Which of 17 crystals of space group Cm has a formation energy of -1.4733 eV/atom, within 0.1000 eV/atom? The formation energy is calculated with PBE in CP2K, one candidate at a time. Table: volume per atom for each candidate, taken from earlier calculations.

```
candidate      volume per atom (Å³)
TaW3CN3                        12.4
HfTi2VO8                       12.7
Y2VAlO7                        14.4
Ga3In3Sb5P                     31.6
TiVSiGe                        14.8
ZrSi3Ge2C2                     15.2
Ga5AsP3N                       19.4
Y2VInO7                        16.0
Al2InBN4                       10.6
Ru3Te5Se                       24.1
AlGa2As3                       23.8
HfSi2Ge4SnO16                  10.1
Ge2BiSbSe5                     28.7
Hg4Te3Se                       35.6
LuAlGa2O6                      12.2
Hf5PCN3                        13.0
GeSnSb4Se8                     29.7
```

Earlier results for crystals of space group Cm show that those with a larger volume per atom mostly have a higher formation energy. This guides the choice of the next candidate.

1. The calculation for HfSi2Ge4SnO16, the first candidate, gives -1.9312 eV/atom.
2. The result is too low. With a larger volume per atom of 13.0 Å³, Hf5PCN3 is next and gives -1.4577 eV/atom.

Its value matches the target of -1.4733 eV/atom within the tolerance, so this is the crystal we were looking for.